At which biaxial strain in the plane normal to [001] does the volume per atom of Ge2Sb2Te5 (P-3m1) reach 31.9 Å³, within 0.1 Å³? This question is answered by calculations with PBE in the unnamed code. Each run must use one of the following settings: -1.51, -0.89, 0 and +2.15 %.

We begin at 0 % and obtain 31.3 Å³.

The value obtained so far is too low. Since stretching a crystal usually gives it more volume, the next run uses +2.15 %, which gives 31.8 Å³. This result lies within the tolerance of the target, and the search ends here.